Selecting a crystal from crystals of space group R3m by its density

The task is to find, among 14 crystals of space group R3m, one with a density of 10.6 g/cm³ to within 0.3 g/cm³. I run EAM in LAMMPS 22 Jul 2025 for one candidate after another. The candidates and their known mean atomic mass are as follows.

```
candidate  mean atomic mass (u)
Co2NiCu                    60.0
CoNi3Pd4                   82.6
Co2NiPd2                   77.9
CoNi2Pt2                  113.3
Co2NiPt                    92.9
Fe2Co2Pt                   84.9
Al2Cu2Ag                   57.8
CoNi2Cu2                   60.7
W3Mo4                     133.6
Co2Ni3Cu2                  60.1
Al2CuAg                    56.3
Fe2CoNi2                   57.6
Fe2Co2Ni                   57.6
Fe2Co2Pd                   67.2
```

For crystals of space group R3m, earlier results link a higher mean atomic mass to a higher density in most cases. I pick candidates with this in mind.

I start with Co2NiPd2, which gives 10.1 g/cm³.

Too low, so I move to a higher mean atomic mass and pick CoNi3Pd4 (82.6 u). The result is 10.4 g/cm³.

The result lies within the tolerance, so this crystal is the one sought.